Target: a band gap of 5.898 eV, within 0.200 eV. Candidates: 8 crystals of two elements. Each is calculated with LDA in Elk 10.4.9, one at a time. The geometries used here come from a prior PBEsol relaxation.

For each candidate, the mean atomic mass is known in advance. The values are:

| candidate | structure | mean atomic mass (u) |
|---|---|---|
| Li3P | P6_3/mmc | 13 |
| NaPb | P4/mmm | 115 |
| NaF | rock salt | 21 |
| AgMo | P4/mmm | 102 |
| Hg2Sn | antifluorite | 173 |
| HfSn | R-3m | 149 |
| Si5Sn3 | P-43m | 62 |
| RbCl | rock salt | 60 |

For crystals of two elements, a higher mean atomic mass mostly goes with a smaller band gap. The choice of candidate follows this.

RbCl is calculated first. The band gap is 4.603 eV. To bring the value up, a crystal with a lower mean atomic mass is chosen. This is NaF (21 u), which gives 5.979 eV. This crystal matches the target. No further candidates are needed.